Using VASP 6.6.1 with PBEsol, we search for the strain along [100] under uniaxial stress at which ZnBeS2 (P-4m2) reaches an isotopically pure lattice thermal conductivity at 300 K of 34.9 W/(m K), within 0.1 W/(m K). Calculations are available only at the following settings: -3.6, -2.4, -1.2 and 0 %.

At 0 %, the first calculation gives 33.3 W/(m K). Since the first run already sat at one end of the range of settings and its value was too low, the remaining candidates all lie on one side of it. Of these, -1.2 % comes next, and it gives 34.1 W/(m K). From a straight line through the two most recent results, the target lies at about -2.4 %. So the next run is at -2.4 %, the nearest available setting. It gives 34.8 W/(m K). This is within the tolerance of the target, so the search ends here.